### CdTe (P3_121): finding the thickness of a film with (10-10) faces that gives a chosen band gap

For CdTe (P3_121), the band gap depends on the thickness of a film with (10-10) faces. Runs with PBEsol in SIESTA 5.4.2 are used to find where it equals 0.67 eV, within 0.01 eV. Runs are possible at 5.2, 9.1, 13.1 and 17 Å and at no other setting.

At 13.1 Å, the calculation yields 0.64 eV. The result lies below the target. A single run cannot reveal the trend, so the next run is at 5.2 Å. The value there is 0.74 eV. The target lies between the results at 5.2 Å and 13.1 Å. The next run is therefore at 9.1 Å, between the two, and gives 0.67 eV. The tolerance is satisfied. The search therefore ends.